The search looks among 12 films with (110) faces that contain arsenic for one with an electron affinity of 3.90 eV, within 0.04 eV. Candidates are calculated one by one with r2SCAN in VASP.

The table lists the band gap of each candidate from earlier calculations.

| candidate | crystal structure | film | band gap (eV) |
|---|---|---|---|
| Al7As5N2(110) | – | 14 Å, N at the surface | 0.308 |
| In2SbAs(110) | I-42d | 8.9 Å | 1.078 |
| NiAsO4(110) | I4_1md | 13.2 Å | 0.150 |
| BiAsSe(110) | Pnma | 7.0 Å | 0.502 |
| AlGa2As3(110) | Cmc2_1 | 11.8 Å | 1.613 |
| BSi2As(110) | I-42d | 3.6 Å | 0.385 |
| BAs(110) | zinc blende | 6.8 Å | 0.732 |
| MgSiAs2(110) | I-42d | 10.5 Å | 1.165 |
| BeSiAs2(110) | I-42d | 15.1 Å | 0.643 |
| ScAsO4(110) | I4_1/amd | 7.1 Å | 3.981 |
| Al7Sb2As5(110) | – | 14 Å, Sb at the surface | 0.626 |
| AlAs(110) | zinc blende | 10.0 Å | 1.164 |

For films with (110) faces that contain arsenic, earlier results link the band gap to the electron affinity: where the band gap is larger, the electron affinity is mostly smaller. The choice of candidates follows this.

The first candidate is BiAsSe(110), with an electron affinity of 4.32 eV.

The target lies below this value, so In2SbAs(110), at a larger band gap of 1.078 eV, is calculated next: 3.88 eV.

This crystal satisfies the target, and no further candidates are needed.